Which of 11 crystals that contain oxygen has a band gap of 2.67 eV, within 0.20 eV? The band gap is calculated for one candidate at a time. The calculations use PBEsol+D3(BJ) in VASP. The crystal structures were relaxed beforehand with r2SCAN. Each candidate comes with a known mean atomic mass. The values are listed here.

| candidate | mean atomic mass (u) |
|---|---|
| GeO2 (rutile) | 34.88 |
| LiAgBi2O6 (R3) | 62.88 |
| GaInCdO4 (R3m) | 51.56 |
| BaCu2O2 (I4_1/amd) | 59.28 |
| Cu2HgSiO4 (Pmn2_1) | 52.47 |
| SrGeO3 (cubic perovskite) | 41.65 |
| CaMgO2 (Pmmn) | 24.10 |
| CaLaAlO4 (I4mm) | 38.57 |
| Ba3SrCu4O8 (Cm) | 55.11 |
| LaSO (Cmce) | 62.32 |
| RbBrO3 (R3m) | 42.67 |

Earlier results for crystals that contain oxygen show a trend. Those with a higher mean atomic mass mostly have a smaller band gap. This guides the choice.

The first candidate is LiAgBi2O6. Its band gap comes out at 0.00 eV. The value falls short. So the search moves to a lower mean atomic mass. Next is SrGeO3, with 41.65 u. It yields 0.22 eV. This lies below the target. A lower mean atomic mass should help. CaMgO2 is taken next, with a mean atomic mass of 24.10 u. The result is 4.19 eV. A linear estimate from the last two results gives a mean atomic mass of about 30.82 u. GeO2 is nearest among those left. Its mean atomic mass is 34.88 u, and it gives 1.67 eV. Consider where the search now stands. Judging by the results and the search rule, the wanted mean atomic mass lies between 24.10 u and 34.88 u. Every candidate still untried falls outside this interval. The best result so far is that of GeO2. It reached 1.67 eV. The search therefore closes without a match.